Searching among point defects in crystals that contain yttrium for a crystal with a chosen gap between filled and empty levels

Which of 11 point defects in crystals that contain yttrium has a gap between filled and empty levels of 1.094 eV, to within 0.060 eV? The gap between filled and empty levels is calculated for one candidate after another with r2SCAN+rVV10 in the unnamed plane-wave code.

From earlier calculations, distance to the site's neighbours is already known for each candidate:

| candidate | crystal structure | defect | mean distance to neighbours (Å) |
|---|---|---|---|
| YGaO3 | Pnma | Cd-doped, cell of 40 atoms | 2.159 |
| LaYO3 | R32 | Sr-doped, cell of 30 atoms | 2.525 |
| YTaO4 | C2/c | Mg-doped, cell of 24 atoms | 2.334 |
| YAlO3 | Pnma | 4.17% P | 2.210 |
| LaYAl2O6 | R32 | Pb-doped, cell of 40 atoms | 2.213 |
| LuYGa2O6 | Imm2 | 8.33% Cl | 2.482 |
| YScSi2O7 | C2 | Fe-doped, cell of 33 atoms | 1.768 |
| YVO4 | I4_1/a | Se-doped, cell of 24 atoms | 2.267 |
| Y2ZnNiO6 | R-3 | Cd-doped, cell of 40 atoms | 2.197 |
| YSc2Al2N5 | R3m | 20% C | 2.378 |
| SrYCuSe3 | Cmcm | Pb-doped, cell of 36 atoms | 2.894 |

For point defects in crystals that contain yttrium, earlier results indicate that gap between filled and empty levels mostly falls where distance to the site's neighbours is larger. The search uses this to pick candidates.

1. Starting with Pb-doped SrYCuSe3, the calculation gives 0.000 eV.
2. Since the result is too low, YSc2Al2N5 with 20% C is chosen next for its smaller distance to the site's neighbours of 2.378 Å, and it gives 0.000 eV.
3. Too low. Next is Fe-doped YScSi2O7, whose distance to the site's neighbours of 1.768 Å is smaller, with a result of 1.056 eV.

Here the result is within the tolerance around the target 1.094 eV, so this is the crystal sought.